Change in volume per atom of silver-doped crystals: screening for a target value

One candidate at a time, rVV10 calculations in the unnamed plane-wave code are used to find which of 11 silver-doped crystals reaches a change in volume per atom of 1.1 %, to within 0.2 %. For reference, the distance to the site's neighbours of each candidate, known from previous calculations, is tabulated here.

```
candidate  crystal structure                      defect  mean distance to neighbours (Å)
GeSb2Te4                 R3m  Ag-doped, cell of 28 atoms                             3.07
CuSiO3                  Pmma  Ag-doped, cell of 40 atoms                             2.10
CoH2O2                  C2/m  Ag-doped, cell of 30 atoms                             2.46
SnBiSbTe4               C2/m  Ag-doped, cell of 42 atoms                             3.09
Zn2In2S5                 R3m  Ag-doped, cell of 36 atoms                             2.51
As2Te3                  R-3m  Ag-doped, cell of 35 atoms                             2.83
SnSe2              CdI2 type  Ag-doped, cell of 27 atoms                             2.82
PbO                     Pbcm  Ag-doped, cell of 32 atoms                             2.26
ZrS2               CdI2 type  Ag-doped, cell of 27 atoms                             2.63
MoO3                  P2_1/m  Ag-doped, cell of 32 atoms                             2.06
WS2                 P6_3/mmc  Ag-doped, cell of 24 atoms                             2.58
```

Earlier results for silver-doped crystals show that those with a larger distance to the site's neighbours mostly have a smaller change in volume per atom. This trend, which holds for silver-doped crystals, was used to guide the choice.

1. Starting with Ag-doped PbO, a change in volume per atom of −0.9 % is obtained.
2. This is too low, so a crystal with a smaller distance to the site's neighbours is taken next: Ag-doped MoO3, with 2.06 Å. It gives 1.2 %.

The crystal sought is therefore this one. No further candidates were examined.